The lattice parameter b of Ga3AlAs4 (Amm2) depends on the pressure. We look for the pressure at which it equals 7.995 Å, within 0.010 Å. All runs use PBE in GPAW 26.7.0. The calculations are limited to the settings 0, 2, 4, 6 and 8 GPa.

The first run is at 0 GPa. It gives 8.147 Å.
The value so far is too high. We know that pressure usually shortens the lattice parameters. This tells us which side to search. The next setting is 4 GPa, and it gives 7.999 Å.
That is close enough to 7.995 Å. No further run is needed.